Among 11 crystals that contain niobium, we want one whose Young's modulus is 117.4 GPa, within 9.0 GPa. The Young's modulus comes from PET-OMat-S calculations in UPET 0.3.1, one crystal at a time.

The table below shows the formation energy for each candidate. These values come from earlier calculations.

```
candidate,structure,formation energy (eV/atom)
TiNb6N7,R-3m,-1.0281
NbAlCuRh,P4mm,-0.4394
TiNbMo2,Cmmm,-0.0570
TaNbN2,P4/mmm,-0.9050
NbInNi2,P4/mmm,-0.1263
Ta2Nb2CN2,Pmm2,-0.8440
Ti6NbCrC4,P-6m2,-0.5495
Ta2NbCrP4,Pmm2,-0.7630
NbNi4Sn,F-43m,-0.1734
Nb2Cr2CN,P4mm,-0.4944
TaNbVC2N,Pm,-0.3758
```

For crystals that contain niobium, earlier results show that a higher formation energy mostly goes with a lower Young's modulus. We use this to pick the next candidate. For Ta2NbCrP4, the first candidate, the Young's modulus is 266.2 GPa. The result is too high. Next comes a crystal with a higher formation energy. We take NbNi4Sn (-0.1734 eV/atom) and get 130.1 GPa. A linear estimate from the last two results gives a formation energy of about -0.1184 eV/atom. Among the crystals left, NbInNi2 is nearest, at -0.1263 eV/atom. It gives 112.6 GPa. This is the crystal we were looking for.